The Drude plasma energy of Ir (fcc) as a function of biaxial strain in the (001) plane: search for the target value

Sought is the biaxial strain in the (001) plane at which Ir (fcc) has a Drude plasma energy of 10.41 eV, within 0.03 eV. Calculations with r2SCAN in the unnamed code are used. The settings available for runs are limited to -1.5, 0, +1.5 and +3 %.

At 0 %, a value of 10.77 eV is obtained. This is too high, and the direction is not yet known, so a second run is made at +1.5 %. It gives 10.59 eV. A straight line through the last two runs reaches the target at about +3.0 %. The nearest available setting is +3 %, which gives 10.42 eV. Since the target is reached within the tolerance, the search is complete.

For reference, the runs are tabulated below in the order of execution.

```
strain (%)  Drude plasma energy (eV)
0                              10.77
1.5                            10.59
3                              10.42
```